Candidates: 14 crystals of space group P-43m. Wanted: an estimated Vickers hardness of 19.41 GPa, tolerance 0.60 GPa. The estimated Vickers hardness is computed candidate by candidate with PET-OMAD-S in UPET 0.3.1. The bulk modulus of each candidate is known from earlier calculations. The table below lists them.

| candidate | bulk modulus (GPa) |
|---|---|
| Si7Sn | 79.58 |
| AlIn3P4 | 68.75 |
| Ge5C3 | 132.23 |
| Al3BAs4 | 77.50 |
| In4Sb3P | 47.17 |
| Al3InP4 | 78.42 |
| In4As3N | 66.94 |
| In4P3N | 76.54 |
| Al4SbAs3 | 62.10 |
| Ga3BN4 | 219.85 |
| Ga3InN4 | 165.36 |
| Ga4PN3 | 141.10 |
| Al3BN4 | 222.78 |
| AlB3As4 | 107.93 |

The search relies on earlier results for crystals of space group P-43m. In these, the estimated Vickers hardness is mostly higher where the bulk modulus is higher.

Starting candidate: In4P3N, with 5.40 GPa. The result is below the target. Ga3BN4 has a higher bulk modulus (219.85 GPa) and is tried next. It gives 19.00 GPa. This is the crystal the search was for. The search ends.